Sought: the biaxial strain in the (0001) plane that gives ZnBeTeSe (P3m1) a strain normal to the plane of 0.366 % ± 0.070 %. Method: PBEsol. Program: VASP. Calculations are available only at -1.5, -0.75, +0.75 and +1.5 %.

The first run, at +0.75 %, gives -0.330 %.
The result is too low. The next setting, -0.75 %, was taken on the side indicated by the fact that a crystal that is stretched in a plane usually gets thinner across it. It gave 0.336 %.
This satisfies the tolerance for the target value 0.366 %, and the search ends after two runs.